For ZnCd3Se4 (Cm), the task is to find the biaxial strain in the (010) plane at which the density equals 5.485 g/cm³ to within 0.010 g/cm³. The runs below are PBEsol calculations done in VASP. Calculations are available at -2, -1, 0, +1 and +2 % and at no other settings.

The first run, at 0 %, gives 5.586 g/cm³. We know that stretching a crystal usually lowers its density. With the current value too high, this points to +1 % as the next setting, which gives 5.533 g/cm³. The last two runs define a straight line, which crosses the target at about +1.9 %. At +2 %, the nearest available setting, the result is 5.479 g/cm³. This is within the tolerance, so the search ends after three runs.